A search among films that contain niobium for a prescribed work function

Which of 17 films that contain niobium has a work function of 4.72 eV, to within 0.05 eV? To answer this, candidates are calculated one after another with PBE in GPAW.

The mean nearest-neighbour distance of each candidate is known from earlier calculations and is listed below.

```
candidate       crystal structure                     film  mean nearest-neighbour distance (Å)
TiNbAlC(11-20)              P-6m2                    7.7 Å                                2.257
TaNb5P6(010)                 Imm2                   10.0 Å                                2.480
NbN(11-20)                WC type                    8.9 Å                                2.155
HfNb2Si6(0001)                  –  13 Å, Hf at the surface                                2.608
Ti2Nb(111)                      –  14 Å, Nb at the surface                                2.876
TaNbGa6(010)                 C2/m                    3.8 Å                                2.589
HfNb2N3(10-10)                  –   8 Å, Hf at the surface                                2.172
Nb2As3P(100)                 C2/m                    4.6 Å                                2.603
NbMn2Al(110)              Heusler                    6.4 Å                                2.578
NbAs2(100)                   C2/m                   16.4 Å                                2.634
NbSiAs(100)                P4/nmm                    8.8 Å                                2.585
TaNbSe3(010)               P2_1/m                    3.4 Å                                2.525
Ta2NbGe6(001)                C222                   20.4 Å                                2.641
NbV2Si6(001)                 C222                   12.9 Å                                2.504
NbReSi4(100)                 C2/m                    4.0 Å                                2.557
TiTaNbC3(010)                Imm2                    8.9 Å                                2.132
Ti2NbN3(010)                 Immm                    6.5 Å                                2.075
```

Among films that contain niobium, a larger mean nearest-neighbour distance has in earlier results mostly gone with a larger work function, and the selection is guided accordingly.

The first candidate is TiTaNbC3(010), with a calculated work function of 3.65 eV. This is too low, so a crystal with a larger mean nearest-neighbour distance is taken next. The choice is NbMn2Al(110), with a mean nearest-neighbour distance of 2.578 Å, and it gives 4.63 eV. A linear estimate from the last two results places the target near a mean nearest-neighbour distance of 2.619 Å. The nearest remaining candidate is HfNb2Si6(0001), with 2.608 Å, which yields 3.54 eV. With HfNb2Si6(0001), the result moves in the opposite direction to that suggested by the rule of thumb. The mean nearest-neighbour distance is clearly not all that counts, and the search continues with the remaining candidates. Since the result is too low, the search moves to a larger mean nearest-neighbour distance. The candidate Ti2Nb(111), whose mean nearest-neighbour distance is 2.876 Å, gives 4.75 eV. The search among the crystals is therefore complete, with this crystal meeting the target of 4.72 eV.